Calculations with SevenNet-0 in SevenNet are used to determine the biaxial strain in the (0001) plane at which B2PN (R3m) has a volume per atom of 8.877 Å³, to within 0.020 Å³. It should be kept in mind that the calculations were restricted to 0, +1, +2 and +3 %.

A first calculation at 0 % gives a value of 8.736 Å³. The current value is too low, and the physics offers a clear guide here: stretching a crystal usually gives it more volume. Following this, the search turns to +1 %, where the value is 8.877 Å³. That result is close enough to the target, so no further runs are needed. In total the search took two runs.